Tuning the band gap of TlBiS2 (R-3m) by biaxial strain in the (0001) plane

The aim of this series is to determine at which biaxial strain in the (0001) plane the band gap of TlBiS2 (R-3m) reaches 0.386 eV, within 0.006 eV. Calculations with PBE in GPAW are used to answer this. The available settings are limited to -0.75, 0, +0.75 and +1.5 %, and calculations at intermediate values are not possible.

The initial run was made at 0 % and produced 0.440 eV. This value is too high, and a single run does not show in which direction to proceed. A second run was therefore made at -0.75 %, giving 0.477 eV. On a straight-line estimate through the last two results, the target lies at about +1.09 %. The next run was therefore made at +0.75 %, the nearest possible setting, and gave 0.406 eV. A linear estimate from the last two results places the target at about +1.17 %. The run was made at +1.5 %, the closest setting available, and yielded 0.374 eV. Although the target of 0.386 eV lies between the results of the neighbouring settings +0.75 % and +1.5 %, neither result is within the tolerance, and the search concludes here. The closest is +1.5 %, with 0.374 eV. A linear estimate between the two results puts the target near +1.22 %.